# A target volume per atom among crystals that contain zirconium

Among 10 crystals that contain zirconium, I looked for one with a volume per atom of 12.6 Å³, give or take 0.4 Å³. Each candidate was calculated separately with PBE in the unnamed code. These are the candidates, along with their mean atomic mass, which is already known:

| candidate | mean atomic mass (u) |
|---|---|
| ZrSiO4 (I4_1/amd) | 31 |
| Zr3TiB4 (P-6m2) | 46 |
| ZrB3 (Cu3Au type) | 31 |
| Zr4Al (Pm-3m) | 78 |
| ZrPb2O5 (P6/mmm) | 73 |
| Zr2BSe (P6_3/mmc) | 68 |
| Zr4Al2C (I4/mmm) | 62 |
| ZrB6 (P6/mmm) | 22 |
| ZrC4 (P6/mmm) | 28 |
| ZrB2 (R-3m) | 38 |

For crystals that contain zirconium, earlier results suggest that those with a higher mean atomic mass mostly have a larger volume per atom too. That helps narrow down which candidate to try.

1. I started with Zr4Al2C, which gives 20.5 Å³.
2. Too high. Moving to a lower mean atomic mass, the next candidate is ZrSiO4 (31 u), which gives 11.2 Å³.
3. From the last two results, a linear estimate gives a mean atomic mass of about 36 u. Of the remaining crystals, ZrB2 is nearest with 38 u. Its result is 12.2 Å³.

It's within the tolerance, so this is the one. Total: three runs.